We want the pressure that brings the effective hole mass of NaCl (rock salt) to 1.11 mₑ, with a tolerance of 0.01 mₑ. To find it, we run calculations with PBEsol in VASP 6.6.1 at several settings. Keep in mind that results can be obtained for 0, 2, 4, 6 and 8 GPa only, so those are the settings we can check.

Our first try is at 6 GPa, and it comes out at 1.07 mₑ.

Too low so far. To see which way the value moves, we make a second run at 8 GPa, which gives 1.03 mₑ.

Using a linear estimate through the last two points gives about 4.0 GPa. The nearest setting is 4 GPa, and there the value is 1.11 mₑ.

We are within the tolerance now, and the search stops.